For Mg2Si (antifluorite), the volume per atom should reach 20.9 Å³, within 0.1 Å³. The pressure needed is found with r2SCAN in GPAW 26.7.0. The choice is limited to 0, 1, 2 and 3 GPa, since runs are possible only there.

The search starts at 0 GPa, which gives 21.2 Å³. The value so far is too high. Since pressure lowers the volume per atom, the next setting is 1 GPa, which gives 20.9 Å³. That lies close enough to the target of 20.9 Å³, and the search stops here.